Identifying, among point defects in crystals that contain germanium, a crystal of given maximum gap near the Fermi level

Which of 16 point defects in crystals that contain germanium has a maximum gap near the Fermi level of 0.42 eV, within 0.07 eV, is determined by calculating the maximum gap near the Fermi level of one candidate at a time with r2SCAN in GPAW. Values of change in volume per atom for the candidates, as obtained in earlier calculations, are collected below.

| candidate | crystal structure | defect | change in volume (%) |
|---|---|---|---|
| SiGe3 | C2/m | 8.33% Al | 0.623 |
| Si11Ge | Pmm2 | As-doped, cell of 24 atoms | 0.061 |
| Si2GeSnO8 | Pm | 12.5% F | 13.400 |
| Si5Ge | Cmc2_1 | 25% P | -1.131 |
| GeO2 | rutile | 6.25% F | 3.643 |
| BeCdGe2P4 | I-4 | Hg-doped, cell of 40 atoms | 0.003 |
| SiGe2SnO8 | C2/m | 12.5% Cl | 20.121 |
| Mg2Ge | antifluorite | Sb-doped, cell of 24 atoms | 2.350 |
| Ge2SiN4 | P2_1/m | 12.5% O | 3.078 |
| ZrHfGe2O8 | I-4 | In-doped, cell of 24 atoms | 3.827 |
| Ge3N4 | Fd-3m | 12.5% C | 2.026 |
| SiGeN2O | P2_1 | 25% As | 4.402 |
| Si7Ge | Pm | As-doped, cell of 32 atoms | -0.020 |
| CdGeP2 | I-42d | Au-doped, cell of 32 atoms | -0.950 |
| Si5Ge6Sn | Pm | B-doped, cell of 24 atoms | -3.457 |
| Ru4Si3Ge | R3 | Ga-doped, cell of 32 atoms | -0.116 |

Earlier results for point defects in crystals that contain germanium show that those with a larger change in volume per atom mostly have a larger maximum gap near the Fermi level. This guides the choice of candidates.

The search begins with Si5Ge with 25% P, which gives 0.20 eV. With the value too low, the next choice is As-doped Si11Ge, whose change in volume per atom of 0.061 % is larger. The calculation gives 0.59 eV. With the value too high, the next choice is Ga-doped Ru4Si3Ge, whose change in volume per atom of -0.116 % is smaller. The calculation gives 0.23 eV. Since the value falls short of the target, the search moves to a larger change in volume per atom and takes Hg-doped BeCdGe2P4 (0.003 %). Its result is 1.21 eV. This is above the target, so a crystal with a smaller change in volume per atom is taken next: As-doped Si7Ge, with a change in volume per atom of -0.020 %. It gives 0.45 eV. The result agrees with the target of 0.42 eV within the tolerance, and this crystal is therefore the one that was sought.